**The band gap of KMgF3 (cubic perovskite) as a function of strain along [110] under uniaxial stress**

For KMgF3 (cubic perovskite), we search for the strain along [110] under uniaxial stress that gives a band gap of 7.26 eV within 0.01 eV. The runs use PBE in Elk. Structural relaxation was done separately, with PBEsol. Calculations are available only at -1.5, 0, +1.5 and +3 %.

Run one uses -1.5 % and gives 7.37 eV. The search began at an end of the available settings. That result exceeds the target. The next candidate is +1.5 %, on the only side left. It yields 7.25 eV. This value is close enough to 7.26 eV. The search is complete after two runs.